Using GPAW 26.7.0 and PBEsol, the effective electron mass of 12 crystals of space group Ima2 is calculated one candidate at a time until a value of 0.50 mₑ within 0.02 mₑ is found.

The table below lists the minimum direct gap of each candidate, taken from earlier calculations.

| candidate | minimum direct gap (eV) |
|---|---|
| GeSnN2 | 1.437 |
| Na3AlSeC | 0.938 |
| TiSiO4 | 3.763 |
| TlHClF | 2.643 |
| Al3GaSbAs3 | 0.509 |
| MgZrN2 | 0.371 |
| KHClF | 5.183 |
| RbHClF | 5.068 |
| SnSiO4 | 2.506 |
| SiO2 | 5.977 |
| Na3AlGeSe | 0.689 |
| Al3InSbAs3 | 0.612 |

Among crystals of space group Ima2, a larger minimum direct gap has mostly gone with a larger effective electron mass in earlier results. The choice of candidate is guided by this.

The effective electron mass of Al3GaSbAs3, taken first, comes out as 0.14 mₑ. A larger minimum direct gap is sought because the last value is too low. The candidate Na3AlSeC (0.938 eV) is taken and gives 0.17 mₑ. By linear estimate, the target corresponds to a minimum direct gap of about 5.657 eV. The next candidate is therefore SiO2, whose minimum direct gap is 5.977 eV. It gives 0.60 mₑ. A straight line through the last two results puts the target at a minimum direct gap of about 4.805 eV. Of the remaining candidates, RbHClF comes nearest (5.068 eV) and gives 0.46 mₑ. The last two results, joined by a straight line, point to a minimum direct gap of about 5.328 eV. The candidate KHClF, with 5.183 eV, lies closest and gives 0.48 mₑ. The target of 0.50 mₑ is met, so this is the crystal that was looked for.